Question: what biaxial strain in the (0001) plane gives WS2 (R3m) a mean nearest-neighbour distance of 2.4146 Å, within 0.0009 Å? Runs at several settings with GFN1-xTB in tblite 0.8.0 answer it. The available settings are -2.25, -1.5, -0.75 and 0 %. Runs at other values are not possible.

We start at 0 % and obtain 2.4175 Å.

The value so far is too high. Since stretching a crystal usually moves its atoms apart, the next setting should lie on the side that corrects this, so the next run uses −1.5 %. It gives 2.4083 Å.

A straight line through the last two runs reaches the target at about −0.47 %. The nearest available setting is −0.75 %, which gives 2.4128 Å.

Result: no setting found. Between −0.75 % and 0 % there is no further setting to try, and the target 2.4146 Å lies between their results without either being within the tolerance. Closest: −0.75 %, 2.4128 Å. Estimated crossing by a straight line: about −0.46 %.